# Screening crystals that contain lutetium for a target band gap

Calculations with PBEsol in SIESTA are used to identify which of 15 crystals that contain lutetium has a band gap of 2.43 eV, within 0.20 eV. The candidates are treated one at a time. The table below gives, for each candidate, the mean nearest-neighbour distance from earlier calculations.

| candidate | structure | mean nearest-neighbour distance (Å) |
|---|---|---|
| La2LuScO6 | Pm | 2.1326 |
| Lu2MgIn | Heusler | 3.1439 |
| LuAl2 | cubic Laves | 2.8647 |
| LuAlO3 | Imma | 1.9482 |
| LiLuO2 | R-3m | 2.2380 |
| Lu2ScGaSe6 | P-6m2 | 2.6333 |
| Lu2SnTe | I-42d | 2.8984 |
| LuAl2BiO6 | P4/mmm | 2.0083 |
| LuAuGe | P6_3mc | 2.7153 |
| Lu2O3 | P-3m1 | 2.2156 |
| LuGaO3 | C2/m | 1.9215 |
| LuScPCl | R3m | 2.6246 |
| LuScSi2O7 | C2 | 1.7294 |
| LuYSe2F2 | R-3m | 2.5495 |
| LuMgScO4 | I4mm | 1.9305 |

The choice is guided by earlier results for crystals that contain lutetium, in which those with a larger mean nearest-neighbour distance mostly have a smaller band gap.

The search begins with LuScSi2O7, which gives 4.72 eV.

Since the value is too high, a candidate with a larger mean nearest-neighbour distance follows, namely LiLuO2 with 2.2380 Å. The calculation gives 4.01 eV.

The result lies above the target. Moving to a larger mean nearest-neighbour distance, the next candidate is LuScPCl, at 2.6246 Å, and it gives 0.00 eV.

A straight line through the last two results puts the target at a mean nearest-neighbour distance of about 2.3903 Å. Of those left, LuYSe2F2 comes nearest (2.5495 Å), and it gives 1.61 eV.

The search ends here without a match. Taken together with the guiding rule, the results so far place the mean nearest-neighbour distance of the wanted crystal between 2.2380 Å and 2.5495 Å, yet none of the untried candidates falls in this interval. The closest result, obtained after four runs, was that of LuYSe2F2, at 1.61 eV.